Among 11 crystals of space group C2/m, we want one with a density of 3.3 g/cm³, give or take 0.3 g/cm³. The calculations use PET-OMat-S in UPET and treat one candidate per run. Each candidate's mean atomic mass is known in advance. The values are:

```
candidate   mean atomic mass (u)
CsCu3S2                       65
MnSnAs2O8                     38
Al7Co                         31
ZrHf2Sn3N8                    65
Co2Ni4Pt3                    104
Al5Co2Rh3                     56
Co2NiSn2S2                    68
Ta4NbVC4                      92
TiO                           32
AgPTe3                       104
Zr3SiO8                       36
```

In earlier results for crystals of space group C2/m, the density has mostly been higher where the mean atomic mass is higher, so the mean atomic mass serves as a guide for picking candidates.

First up is Ta4NbVC4, with a result of 12.1 g/cm³. Too high, so we choose a lower mean atomic mass. The next candidate is Al7Co (31 u), which gives 3.4 g/cm³. This is the crystal the search was looking for.